**Finding the biaxial strain in the (001) plane at which MnNiSb (half-Heusler) reaches a target Fermi velocity**

The Fermi velocity of MnNiSb (half-Heusler) is to reach 8.092 ×10⁵ m/s, within 0.007 ×10⁵ m/s, by a suitable choice of biaxial strain in the (001) plane. Calculations with WC in FLEUR MaX-R8.1 find it. The structures had been relaxed beforehand with a different method, PBEsol. The available settings are limited to 0, +0.75, +1.5 and +2.25 %.

A first run at 0 % yields 8.109 ×10⁵ m/s. Too high already at the end setting: this leaves only the settings on one side. Trying +0.75 % next gives 8.092 ×10⁵ m/s. This is within the tolerance, and the search stops here, after two runs.